This section asks which pressure gives Rh5B4 (P6_3/mmc) a lattice parameter c of 19.58 Å, within 0.03 Å. Each run is a PBEsol calculation in VASP 6.6.1. We can run calculations at 0, 5, 10, 15 and 20 GPa, and at no other settings.

The search begins at 0 GPa, with a result of 20.06 Å. It is well established that pressure usually shortens the lattice parameters. With the current value too high, the sensible next choice is 5 GPa, and it yields 19.88 Å. A straight line through the last two runs reaches the target at about 13.3 GPa. The nearest available setting is 15 GPa, which gives 19.57 Å. The result falls within the tolerance, which completes the search in three runs.

The following table brings together each of the runs described above, kept in their original order.

| pressure (GPa) | c (Å) |
|---|---|
| 0 | 20.06 |
| 5 | 19.88 |
| 15 | 19.57 |